## Search over pressure for a chosen band gap of Al2GaInO6 (R3)

Question: at which pressure does the band gap of Al2GaInO6 (R3) reach 4.87 eV, within 0.02 eV? Answered with HSE06@PBE calculations in GPAW 26.7.0. All geometries come from a prior relaxation with PBE. Calculations can be done at 0, 2, 4 and 6 GPa only.

Starting at 0 GPa, the result is 4.63 eV. First run at an extreme setting: the value is too low. All remaining settings lie on one side of it. Next is 2 GPa, with a result of 4.73 eV. From a linear estimate, the target lies at about 4.8 GPa. Running the nearest setting, 4 GPa: 4.82 eV. On a straight line through the last two runs, the target falls at about 5.1 GPa. The run at 6 GPa, closest to that, gives 4.90 eV. Neither 4 GPa nor 6 GPa gives a result within the tolerance, although the target of 4.87 eV lies between them and no setting lies between the two. The nearer result comes from 6 GPa: 4.90 eV. Interpolating linearly gives roughly 5.2 GPa for the setting that would hit the target.

The runs described so far, in the order they were made:

```
pressure (GPa)  band gap (eV)
0                        4.63
2                        4.73
4                        4.82
6                        4.90
```